This search looks for the strain along [001] under uniaxial stress that brings the uniaxial stress of MoP2 (C2/m) to -5.7 GPa within 0.8 GPa. All runs use LDA in CP2K 2026.2. Only the settings -2.4, -1.2, +1.2 and +2.4 % were available for the runs.

The first run, at +1.2 %, gives 3.9 GPa. It is known that more stretching needs more tensile stress. With the current value too high, this points to -2.4 %, and the result there is -7.8 GPa. A straight line through the last two runs reaches the target at about -1.8 %. The nearest available setting is -1.2 %, which gives -4.0 GPa. Between -2.4 % and -1.2 %, two neighbouring settings, the result passes through -5.7 GPa, but neither one lies within the tolerance. The nearest result is -4.0 GPa for -1.2 %. A straight line between them would reach the target at roughly -1.7 %.